# A search over biaxial strain in the (010) plane for a chosen density of SiGeSn2O8 (P1)

To find the biaxial strain in the (010) plane at which SiGeSn2O8 (P1) had a density of 3.560 g/cm³, within 0.007 g/cm³, a series of PBEsol calculations was run in the unnamed plane-wave code. Only the settings -1.6, -0.8, 0, +0.8 and +1.6 % were available for the runs.

Starting at -0.8 %, the first result was 3.598 g/cm³.

The result up to this point had been too high. As stretching a crystal usually lowers its density, 0 % lay on the side that should correct this, and it gave 3.563 g/cm³. The search was therefore finished, having reached 3.560 g/cm³ within the tolerance.